# A target isotopically pure lattice thermal conductivity at 300 K among crystals of space group R-3m

So here's the problem: of 10 crystals of space group R-3m, which one has an isotopically pure lattice thermal conductivity at 300 K of 140.8 W/(m K), to within 2.0 W/(m K)? We'll compute the isotopically pure lattice thermal conductivity at 300 K one candidate at a time, with PBEsol in VASP. Here's the mean atomic mass of each candidate, known before we start.

```
candidate  mean atomic mass (u)
SiGe5N8                   35.95
KYTe2                     95.80
Mg3Cd2O5                  37.77
Sr2AsBr                   82.52
Ca2PBr                    47.76
TlBiS2                   119.37
B6As                      19.97
K4ZnP2                    40.53
GaAgO2                    52.40
NaSbN2                    43.19
```

The choice is guided by earlier results for crystals of space group R-3m, in which a higher mean atomic mass mostly came with a lower isotopically pure lattice thermal conductivity at 300 K.

So we try NaSbN2 first, and the isotopically pure lattice thermal conductivity at 300 K is 19.5 W/(m K). Since that's too low, we look for a lower mean atomic mass. For B6As the mean atomic mass is 19.97 u, and the result is 141.7 W/(m K). Since the result is within the tolerance of the target value, this is the crystal we wanted.